# Tuning the minimum direct gap of SrZrTiPbO6 (P4mm) by strain along [001] under uniaxial stress

I now ask what strain along [001] under uniaxial stress brings the minimum direct gap of SrZrTiPbO6 (P4mm) to 2.328 eV, allowing a tolerance of 0.009 eV. To find out, I carried out a series of PBEsol calculations in GPAW 26.7.0. Calculations are available only at the following settings: -3, -1.5, 0, +1.5 and +3 %.

The run at -1.5 %, with which I began, gives 2.235 eV.

The value is below the target, and a single run does not show which way to go. A second calculation at -3 % gives 2.200 eV.

A linear estimate from the last two results places the target near +2.5 %. I therefore ran at +3 %, the closest setting available, which gives 2.381 eV.

On a linear estimate from the last two runs, the target lies at about +1.2 %. The next run was therefore at +1.5 %, which is as close as the settings allow, and it gives 2.330 eV.

With this result inside the tolerance, no further runs are needed. The search took four runs.